The question addressed was which of 10 magnesium-doped crystals that contain oxygen attains a change in volume per atom of 1.9 %, within 0.1 %. The change in volume per atom was calculated successively for single candidates, using PBEsol with the unnamed plane-wave code. The candidates are listed below together with their distance to the site's neighbours, taken from earlier calculations.

```
candidate	crystal structure	defect	mean distance to neighbours (Å)
Ba2LaSbO6	R-3	Mg-doped, cell of 40 atoms	2.200
LiGeBO4	I-4	Mg-doped, −1.2% biaxial strain in the (001) plane, cell of 56 atoms	1.977
Al2NiO4	spinel	Mg-doped, cell of 28 atoms	2.042
LaBi2IO4	P4/mmm	Mg-doped, cell of 32 atoms	2.073
TiO2	I4_1/amd	Mg-doped, cell of 30 atoms	2.050
PbTiO3	P4mm	Mg-doped, cell of 40 atoms	2.033
KNaLi6Pb2O8	P1	Mg-doped, cell of 36 atoms	1.954
SiO2	rutile	Mg-doped, cell of 48 atoms	1.943
LiO	P6_3/mmc	Mg-doped, cell of 32 atoms	2.010
ZnCdO2	P-4m2	Mg-doped, cell of 32 atoms	1.984
```

The selection is guided by earlier results for magnesium-doped crystals that contain oxygen, in which a larger distance to the site's neighbours mostly went with a smaller change in volume per atom. The first candidate was Mg-doped Al2NiO4, for which a change in volume per atom of 0.9 % was obtained. Since the last result was too low, a candidate with a smaller distance to the site's neighbours was taken. For Mg-doped ZnCdO2 (1.984 Å), 0.1 % was obtained. Contrary to the rule of thumb, the result for Mg-doped ZnCdO2 departed from the target. The distance to the site's neighbours alone is thus insufficient as a guide, and the search was continued. A result below the target was obtained, so Mg-doped SiO2 was selected, having a smaller distance to the site's neighbours of 1.943 Å. The calculation gave 1.9 %. This crystal is therefore the one that was sought, and the search is ended.